Target: an electron affinity of 3.98 eV, within 0.10 eV, among 12 films that contain oxygen. Each candidate is calculated separately with PBE in GPAW 26.7.0. Values of the band gap from earlier calculations are given for each candidate in the table below.

| candidate | crystal structure | film | band gap (eV) |
|---|---|---|---|
| TaPO(010) | P2_1/c | 5.7 Å | 0.16 |
| SrMoO4(001) | I4_1/a | 12.2 Å | 3.56 |
| Sr2ZrHfO6(001) | P2_1/c | 8.8 Å | 3.56 |
| ZnAg2SnO4(010) | C2/m | 6.4 Å | 0.45 |
| CaWO4(001) | I4_1/a | 8.6 Å | 3.93 |
| Zn2CdO3(010) | Imm2 | 5.1 Å | 1.27 |
| ScIn3O6(0001) | – | 10 Å, Sc at the surface | 1.91 |
| ZnWO4(001) | P2/c | 7.5 Å | 2.73 |
| BaSrZr2O6(100) | I-42m | 5.9 Å | 3.55 |
| HfSnO4(101) | I4_1/amd | 9.7 Å | 1.91 |
| Nb2O5(100) | C2/m | 12.9 Å | 1.60 |
| Hf3Ti2O10(001) | – | 8 Å, Ti at the surface | 2.13 |

Among films that contain oxygen, a larger band gap mostly goes with a smaller electron affinity, according to earlier results. The choice of the next candidate follows this trend.

Starting with CaWO4(001) gives 3.68 eV. Too low. Moving to a smaller band gap, SrMoO4(001) (3.56 eV) is calculated next and gives 3.61 eV. Contrary to the rule, SrMoO4(001) lies further from the target than the previous candidate, so the band gap does not determine the result alone. Since the result falls short of the target, the search turns to BaSrZr2O6(100), whose band gap is smaller, at 3.55 eV. Its result is 1.41 eV. The result for BaSrZr2O6(100) moved away from the target, against the rule of thumb. The band gap is therefore not all that counts. The search continues. Since the result falls short of the target, the search turns to ZnAg2SnO4(010), whose band gap is smaller, at 0.45 eV. Its result is 4.96 eV. From the last two results, a linear estimate places the target at a band gap of about 1.31 eV. The candidate nearest to this is Zn2CdO3(010), with a band gap of 1.27 eV. It gives 4.84 eV. Too high. Moving to a larger band gap, Hf3Ti2O10(001) (2.13 eV) is calculated next and gives 4.02 eV. This is within the tolerance of the target, so this crystal is the one sought.